Si (diamond): density controlled by biaxial strain in the (001) plane

This entry determines the biaxial strain in the (001) plane at which the density of Si (diamond) reaches 2.251 g/cm³, within 0.005 g/cm³, using PBEsol calculations in GPAW 26.7.0. Runs exist for -1.2, 0, +1.2 and +2.4 % only.

A first calculation at 0 % returns 2.317 g/cm³.

At this point the value is too high. From physics, stretching a crystal usually lowers its density, so +1.2 % comes next, with a result of 2.284 g/cm³.

On a straight line through the previous two results the target falls at about +2.4 %. Running at +2.4 %, the nearest setting, gives 2.253 g/cm³.

The search is complete after three runs, since the result lies within the tolerance.